We want to find the pressure that brings the minimum optical phonon frequency of ZnCd2SeS2 (P3m1) to 33 cm⁻¹, within 1 cm⁻¹. The minimum optical phonon frequency is calculated with PBEsol, using GPAW. Only the settings 0, 1.5, 3, 4.5 and 6 GPa can be used for the calculations.

The first run, at 0 GPa, gives 36 cm⁻¹.
The starting setting sat at the edge of what is available, and the value it produced is too high. That leaves only settings on one side. Running 1.5 GPa next gives 33 cm⁻¹.
This meets the tolerance, and no further runs are needed.